The aim is to find the biaxial strain in the (100) plane for which LiTaO3 (Cmcm) has a maximum zone-centre phonon frequency without LO shift of 903 cm⁻¹, with a tolerance of 1 cm⁻¹. Each run is a calculation with PBEsol in VASP 6.6.1. Keep in mind that runs exist for -3, -2, -1 and 0 % only.

A first calculation at 0 % yields 878 cm⁻¹. The first run was made at an extreme setting, and the result was below the target. Only one side of the range is left to try. With -2 % the value is 893 cm⁻¹. A linear estimate from the last two runs puts the target near -3.3 %. We use the closest available setting, -3 %, and get 902 cm⁻¹. With this result the target of 903 cm⁻¹ is met, and the search ends.

The table below lists every run described above, in the order in which it was made.

| strain (%) | max. phonon at Γ, no LO shift (cm⁻¹) |
|---|---|
| 0 | 878 |
| -2 | 893 |
| -3 | 902 |